### Dependence of the mean nearest-neighbour distance of TaWSi2Ge2 (C2/m) on biaxial strain in the (010) plane

The aim is the biaxial strain in the (010) plane giving TaWSi2Ge2 (C2/m) a mean nearest-neighbour distance of 2.6853 Å, within 0.0010 Å, found by PBEsol calculations in Quantum ESPRESSO. Results are available solely for 0, +1, +2 and +3 %.

The search starts at 0 %, with 2.6771 Å. With the current value too low, the search moves to +2 %, because stretching a crystal usually moves its atoms apart. This setting gives 2.6914 Å. By a straight line through the two latest runs, the target lies at about +1.1 %, so +1 % is next, giving 2.6849 Å. As this lies within the tolerance, no further runs are needed. The search took three runs.

The following table lists all runs in chronological order.

| strain (%) | mean nearest-neighbour distance (Å) |
|---|---|
| 0 | 2.6771 |
| 2 | 2.6914 |
| 1 | 2.6849 |